The task is to pick, from 10 crystals that contain fluorine, a crystal whose minimum direct gap is 5.434 eV, give or take 0.200 eV. Each candidate is calculated in turn with rev-vdW-DF2, using CP2K. The atomic positions and cell shapes come from an earlier relaxation with PBEsol.

The table below lists the mean atomic mass of each candidate, which is already known:

```
candidate	structure	mean atomic mass (u)
Ag5Cl4F	I4/mmm	70.01
BaZnAsF	P4/nmm	74.16
K2NaBiF6	P4/mmm	42.42
ZnCd2F6	Immm	44.91
Ca2ZnF6	Immm	28.84
SrZnAsF	P4/nmm	61.73
BaMg2F6	P-3m1	33.33
BaZn2F6	P-3m1	42.45
PbBrF	P4/nmm	102.03
BaCa2F6	P-3m1	36.83
```

Earlier results for crystals that contain fluorine show that those with a higher mean atomic mass mostly have a smaller minimum direct gap. We can use this to guide our choice among the candidates.

We begin the search with K2NaBiF6. The result is 3.391 eV.

Too low, so next comes Ca2ZnF6 with a lower mean atomic mass of 28.84 u, giving 5.304 eV.

This matches the target of 5.434 eV, so this crystal is the one we were looking for. The search took two runs.